Target for this series: a mean nearest-neighbour distance of 2.779 Å for Au (fcc), within 0.002 Å, by adjusting the thickness of a film with (111) faces. Calculations are done with EAM in LAMMPS. Calculations could be carried out only at the following settings: 7.1, 9.5, 11.8 and 14.2 Å.

The initial run at 11.8 Å returned 2.793 Å. The value exceeds the target, and one run alone does not indicate the direction. A second run at 7.1 Å gave 2.771 Å. The runs at 7.1 Å and 11.8 Å fall on either side of the target. The next calculation, at 9.5 Å, gave 2.779 Å. The target is thus met within the tolerance, and the search concludes.